The aim is the strain along [111] under uniaxial stress that brings the volume per atom of HfNF (half-Heusler) to 11.04 Å³, within 0.01 Å³. Calculations with PBEsol in VASP 6.6.1 answer this. Calculations are available only at -3.6, -2.4, -1.2 and 0 %.

Starting at 0 %, the result is 11.07 Å³.

As stretching a crystal usually gives it more volume and the result so far is too high, the search moves to −1.2 %, giving 11.04 Å³.

The result matches the target of 11.04 Å³ within tolerance, and no further runs are needed.